## Searching films that contain manganese for a chosen maximum atomic spin moment

In this example, the question is which of 9 films that contain manganese has a maximum atomic spin moment of 3.74 μB, within 0.03 μB. We calculate the maximum atomic spin moment for one candidate at a time, using WC in SIESTA. These calculations start from structures that had already been relaxed with PBE. Earlier calculations give the density of states near the Fermi level of each candidate, listed in the table below.

| candidate | crystal structure | film | DOS within 0.2 eV of the Fermi level (states/eV per atom) |
|---|---|---|---|
| MnNi2Sn(110) | Heusler | 8.6 Å | 0.644 |
| MnNiTe2(10-10) | P-3m1 | 14.1 Å | 0.541 |
| MnGeSn(100) | P4/nmm | 4.3 Å | 0.610 |
| MnCoP(010) | Pnma | 6.9 Å | 0.672 |
| VMnO4(100) | Pmn2_1 | 7.2 Å | 0.194 |
| MnFe2CoNi2(001) | P2/m | 6.1 Å | 0.704 |
| MnAlNiPd(110) | P4mm | 8.3 Å | 0.453 |
| Mn2Fe3B5(010) | – | 7 Å, Mn at the surface | 0.710 |
| Mn2BiSb(11-20) | P-6m2 | 4.2 Å | 0.640 |

Here a trend helps: among films that contain manganese, a higher density of states near the Fermi level mostly goes with a smaller maximum atomic spin moment, according to earlier results. This guides which candidate to try next. As a first try, MnAlNiPd(110) gives 4.22 μB. Because the result is too high, we choose MnGeSn(100), whose density of states near the Fermi level of 0.610 states/eV per atom is higher. Its result is 3.79 μB. A straight line through the last two results puts the target at a density of states near the Fermi level of about 0.628 states/eV per atom. Among the crystals left, Mn2BiSb(11-20) comes nearest (0.640 states/eV per atom), and it gives 3.72 μB. Here we have found the crystal we wanted, after three runs.